We look for the strain along [001] under uniaxial stress at which Zr2Hf3C5 (C2/m) has a volume per atom of 12.69 Å³, within 0.01 Å³, using PBE in VASP. We can run the calculations at -1.6, -0.8, 0, +0.8 and +1.6 %, and at no other settings.

At 0 %, the first result is 12.75 Å³.

So far the result is too high, and stretching a crystal usually gives it more volume. That points to -1.6 % as the next setting. It gives 12.64 Å³.

A linear estimate from the last two runs puts the target near -0.87 %. We run at -0.8 %, the closest setting available, and get 12.69 Å³.

The result lies within the tolerance, and the search is done after three runs.